Among 11 crystals of space group Pm, I looked for one with a shear modulus of 46.1 GPa, give or take 2.0 GPa. Each candidate was calculated separately with PET-OMAD-S in UPET.

The table below lists the mean nearest-neighbour distance of each candidate, as known from earlier calculations.

| candidate | mean nearest-neighbour distance (Å) |
|---|---|
| Nb2SbAsO10 | 1.8860 |
| Ag6AsPS8 | 2.2680 |
| Hg6Sn2TeSe7 | 2.7777 |
| TaNbSe3 | 2.5642 |
| Si3Ge2SnN8 | 1.7880 |
| Al4Ga4SbAs7 | 2.4639 |
| Ga3InSbAs2P | 2.4609 |
| ZnCd3Se4 | 2.5391 |
| SrCa3Br2N2 | 2.6028 |
| Al3InP4 | 2.3830 |
| Al6AsN5 | 1.9323 |

Among crystals of space group Pm, the earlier data show mean nearest-neighbour distance and shear modulus mostly moving in opposite directions: a larger mean nearest-neighbour distance usually means a lower shear modulus. The choice of candidates follows that.

I started with TaNbSe3, which gives 43.1 GPa. Since the result is below the target, I picked a crystal with a smaller mean nearest-neighbour distance, ZnCd3Se4 with 2.5391 Å, and got 16.7 GPa. ZnCd3Se4 went in the opposite direction to what the mean nearest-neighbour distance suggested, so the mean nearest-neighbour distance is only a rough guide. Since the result is below the target, I picked a crystal with a smaller mean nearest-neighbour distance, Ag6AsPS8 with 2.2680 Å, and got 15.1 GPa. Ag6AsPS8 went in the opposite direction to what the mean nearest-neighbour distance suggested, so the mean nearest-neighbour distance is only a rough guide. Since the result is below the target, I picked a crystal with a smaller mean nearest-neighbour distance, Nb2SbAsO10 with 1.8860 Å, and got 47.1 GPa. This one meets the target of 46.1 GPa, so the search ends here after four runs.